### Density of LiNO3 (R-3c) as a function of biaxial strain in the (0001) plane

The question here is at which biaxial strain in the (0001) plane the density of LiNO3 (R-3c) comes within 0.004 g/cm³ of 2.330 g/cm³. I answered it with PET-OMAD-S calculations in UPET. Calculations are possible at 0, +0.8, +1.6 and +2.4 % only, and at no other setting.

At +0.8 %, the first run gives 2.389 g/cm³.

The current value is too high. From physics, stretching a crystal usually lowers its density. The next setting is therefore +1.6 %, and there the value is 2.359 g/cm³.

A straight line through the two latest runs points to about +2.37 %. The nearest available setting is +2.4 %, where I obtained 2.330 g/cm³.

With this result the search is finished, after three runs in total.